Matching a set mean nearest-neighbour distance: survey of crystals of space group P3m1

We require a crystal, from 12 crystals of space group P3m1, whose mean nearest-neighbour distance is 2.60 Å (tolerance 0.03 Å). Each candidate is calculated in turn with CP2K at the rev-vdW-DF2 level.

Each candidate's mean atomic mass is known in advance, as shown here.

\begin{tabular}{lr}
\hline
candidate & mean atomic mass (u) \\
\hline
Pt3TeSe5 & 123 \\
Nb4Se3S5 & 64 \\
Ta2Si4GeC5 & 51 \\
ZrSiC2 & 36 \\
WSeS & 98 \\
ZrSiSnS6 & 48 \\
NbWTeS3 & 83 \\
TiMoTe2Se2 & 93 \\
Si2GeC & 35 \\
InAlN2 & 42 \\
WMoTeS3 & 84 \\
Hg6Te3Se2S & 148 \\
\hline
\end{tabular}

For crystals of space group P3m1, previous results indicate that the mean nearest-neighbour distance is mostly larger where the mean atomic mass is higher. The choice of the next candidate follows this trend. First candidate: Si2GeC, giving a mean nearest-neighbour distance of 2.07 Å. Next comes WSeS, chosen for its higher mean atomic mass of 98 u because the last result was too low, and it yields 2.48 Å. From the last two results, a linear estimate puts the target at a mean atomic mass of roughly 116 u. Among those left, Pt3TeSe5 is nearest with 123 u. It yielded 2.58 Å. This crystal meets the requirement, and no further candidates need checking.